**Mean nearest-neighbour distance of C (diamond) as a function of strain along [001] under uniaxial stress**

The question is at which strain along [001] under uniaxial stress the mean nearest-neighbour distance of C (diamond) reaches 1.547 Å, within 0.001 Å. We answer it with PBE+D4 calculations in CP2K. For this question, the choice is limited to -0.8, 0, +0.8 and +1.6 %, since those are the only settings at which runs are possible.

Starting at 0 %, we obtain 1.543 Å. The current value is too low, and stretching a crystal usually moves its atoms apart. This points to +0.8 % as the next setting. The run gives 1.546 Å. This is acceptably close to the target of 1.547 Å, so the search is complete.